**Selection from crystals of two elements by density**

Using PBE+D3 in ABINIT, we calculate the density of 16 crystals of two elements in sequence until one reaches 10.35 g/cm³ within 0.40 g/cm³. The mean atomic mass of each candidate is already known and listed below.

| candidate | structure | mean atomic mass (u) |
|---|---|---|
| CrB2 | P6/mmm | 25 |
| LaN | P4/nmm | 76 |
| TiB2 | P6/mmm | 23 |
| MgB2 | P6/mmm | 15 |
| PtSn | NiAs type | 157 |
| PtMo | WC type | 146 |
| SnO2 | P4_2/mnm | 50 |
| TiAs | NiAs type | 61 |
| TiSi2 | Cmcm | 35 |
| SnSe2 | CdI2 type | 92 |
| AgAu | P4/mmm | 152 |
| NbRh | P4/mmm | 98 |
| PdTe2 | CdI2 type | 121 |
| MoS2 | P-3m1 | 53 |
| SnO | P4/nmm | 67 |
| ZrB2 | P6/mmm | 38 |

Prior data on crystals of two elements link a higher mean atomic mass with a higher density in most cases. This relation directs the search.

1. The search begins with TiSi2. Its calculated density is 4.16 g/cm³.
2. This is too low, so a crystal with a higher mean atomic mass follows: NbRh, with 98 u. It gives 10.60 g/cm³.

The search concludes with this crystal, which matches the target.